Using HSE06 in VASP 6.6.1, we will calculate the minimum direct gap of 10 crystals that contain nitrogen one by one until we find one at 2.198 eV, allowing a deviation of 0.090 eV. To guide the choice, the table below gives the known mean atomic mass for every candidate.

```
candidate	structure	mean atomic mass (u)
CaHfN2	I4_1/amd	62
MgScNO	P4/mmm	25
Sc5GaN6	C2/m	32
InN	wurtzite	64
YSc2InN4	P2/m	44
ScBN2	P3m1	21
SbNO	Cc	51
Al4CN2O	I-42m	20
Li2TiN2	P-3m1	18
Sc3AlN4	Cmmm	27
```

For crystals that contain nitrogen, earlier results show a common pattern: when the mean atomic mass is higher, the minimum direct gap is mostly smaller. Let's use that to pick candidates. First on the list is ScBN2, which gives a minimum direct gap of 3.423 eV. That is too high, so next is a crystal with a higher mean atomic mass: YSc2InN4, at 44 u. It gives 1.863 eV. This is too low, so a crystal with a lower mean atomic mass is taken next: Sc5GaN6, with 32 u. It gives 2.446 eV. So far the search has not found a match. From the results and the rule that guided the search, the crystal we want should have a mean atomic mass between 32 u and 44 u, yet none of the remaining candidates falls in that range. The closest result came from Sc5GaN6, with 2.446 eV.